Among 11 point defects in crystals that contain bismuth, I look for a defect formation energy of -0.918 eV within 0.100 eV. Each candidate is calculated in turn with PET-OMat-S+D3(BJ) in UPET.

From earlier calculations, I have the following values of maximum shift of a host atom for the candidates.

| candidate | crystal structure | defect | max. shift of a host atom (Å) |
|---|---|---|---|
| BiSb3Te4Se2 | – | Sb-on-Se antisite (site 2 of 2), sheet, cell of 20 atoms | 0.12 |
| Bi3Te2Se | P3m1 | Te vacancy (site 4 of 4), cell of 35 atoms | 0.30 |
| Bi2Sb2Te3S3 | R3m | S vacancy (site 1 of 3), cell of 29 atoms | 0.15 |
| BiSb3Te5Se | Cm | Li interstitial, cell of 31 atoms | 0.12 |
| Bi2SeO5 | Aem2 | Xe interstitial, cell of 33 atoms | 0.78 |
| Bi2Sb2Te5Se | R3m | Bi-on-Sb antisite (next to 6 Te), cell of 30 atoms | 0.08 |
| BiSbTe3 | P2_1/m | Te vacancy (next to 3 Bi and 3 Sb), cell of 29 atoms | 0.28 |
| Bi2Sb2Te3Se3 | R3m | H interstitial, cell of 31 atoms | 0.28 |
| AlInBiSb | R3m | Al-on-Sb antisite, cell of 28 atoms | 0.18 |
| BiSb3Te3S3 | – | Sb-on-S antisite (next to 2 Bi and 1 Sb), sheet, cell of 20 atoms | 0.32 |
| Bi4Se3 | R-3m | Se-on-Bi antisite (next to 3 Bi and 3 Se), cell of 28 atoms | 0.05 |

I guide the selection by a trend seen in earlier results for point defects in crystals that contain bismuth: a larger maximum shift of a host atom mostly comes with a higher defect formation energy.

A first calculation for the Sb-on-S antisite in BiSb3Te3S3 yields 1.097 eV.

Too high. A crystal with a smaller maximum shift of a host atom comes next, namely the Se-on-Bi antisite in Bi4Se3 at 0.05 Å, which gives -0.900 eV.

The value agrees with -0.918 eV within the tolerance, so this crystal is the answer to the search.